The task is to find the biaxial strain in the (0001) plane at which the density of Mo2TeSe2S (P3m1) reaches 6.99 g/cm³, within 0.02 g/cm³. This is determined by calculations with MACE-MPA-0+D3(BJ) in MACE 0.3.16. Settings other than -1.6, -0.8, 0, +0.8 and +1.6 % cannot be run.

Run 1 at -0.8 % gives 6.94 g/cm³.

Given that the present value is too low and that stretching a crystal usually lowers its density, the appropriate next setting is -1.6 %. It gives 7.02 g/cm³.

Settings -1.6 % and -0.8 % are adjacent among those available, and the target of 6.99 g/cm³ lies between their results. Neither result is within the tolerance. The closest is that of -1.6 %, at 7.02 g/cm³. Linear interpolation between the two results reaches 6.99 g/cm³ at about -1.30 %.